### Lattice parameter b of SnH5CI3N2 (Amm2) as a function of share of I replaced by Br

This section determines the share of I replaced by Br at which SnH5CI3N2 (Amm2) has a lattice parameter b of 8.58 Å, within 0.04 Å, using LDA in VASP 6.6.1. Only the following settings are available for the runs: 0, 33.3, 66.7 and 100 %.

With the first setting, 100 %, the value is 7.86 Å. A value that is too low, from a first run at an extreme setting, leaves settings on one side only. Next in line was 33.3 %, which gave 8.23 Å. Since the last step did not go far enough, 0 % is tried next, giving 8.56 Å. Since the result falls within the tolerance of the target, the search ends.